This page records a search among 12 crystals of three elements for a band gap of 1.10 eV (tolerance 0.20 eV). Calculations were done one by one with GLLB-SC in GPAW. The crystal structures were relaxed with HSE06+D3 before these calculations.

I had the mean atomic mass for every candidate beforehand. Here it is:

```
candidate,structure,mean atomic mass (u)
GaHgCl4,P-1,68.7
Bi4Sb2Se3,P-3m1,146.3
GeSeS,Pc,61.2
ZnH6C2,P2_1/c,10.6
AlIn2Se3,P1,82.3
PNF2,Cmc2_1,20.7
Zr3Se5S,R3,77.8
AsNF2,Cmc2_1,31.7
Ga2SnI6,R3,113.3
H3SeC4,P2_1/c,16.3
Bi4P2Se3,P-3m1,126.1
GeSeS,P2_1/c,61.2
```

The choice follows a trend seen earlier among crystals of three elements, where a higher mean atomic mass mostly goes with a smaller band gap.

I started with GeSeS (Pc), which gives 3.08 eV. Above the target, so I went to a higher mean atomic mass. AlIn2Se3 (82.3 u) gives 2.00 eV. Drawing a straight line through the last two results points to a mean atomic mass near 99.9 u. I ran Ga2SnI6, with 113.3 u, and got 2.99 eV. Ga2SnI6 did not follow the rule of thumb and moved away from the target, so mean atomic mass alone does not decide it. The search goes on. Since the result is above the target, I picked Bi4Sb2Se3, with a higher mean atomic mass of 146.3 u. Its result is 0.94 eV. That matches the target of 1.10 eV within the tolerance, so this crystal is the one, found after four runs.